## Tuning the onset of strong absorption of CaF2 (fluorite) by share of F replaced by H

At which share of F replaced by H does CaF2 (fluorite) have an onset of strong absorption of 5.15 eV, to within 0.08 eV? We address this with TM calculations in VASP. Runs were possible only at the settings 0, 37.5, 50, 87.5 and 100 %.

We begin at 0 %. The result is 7.87 eV.

Since the first setting lies at one end of the range, a result that is too high leaves only one side open. The search moves to 37.5 %. This run gives 5.20 eV. The result falls within the tolerance. In total, the search took two runs.